# Finding the biaxial strain in the (001) plane that gives GaAs (zinc blende) a wanted mean nearest-neighbour distance

The task: find the biaxial strain in the (001) plane at which GaAs (zinc blende) has a mean nearest-neighbour distance of 2.4819 Å, to within 0.0010 Å. Each run is a PBE calculation in VASP. Only the settings -1.5, -0.75, 0, +0.75 and +1.5 % are available for runs.

The first run, at 0 %, gives 2.4888 Å. The value is too high. Since stretching a crystal usually moves its atoms apart, the next setting to try is −1.5 %, which gives 2.4744 Å. Draw a straight line through the last two results: it hits the target near −0.72 %. The nearest setting we can use is −0.75 %, and it gives 2.4815 Å. The result is within the tolerance, so no more runs are needed. The search took three runs.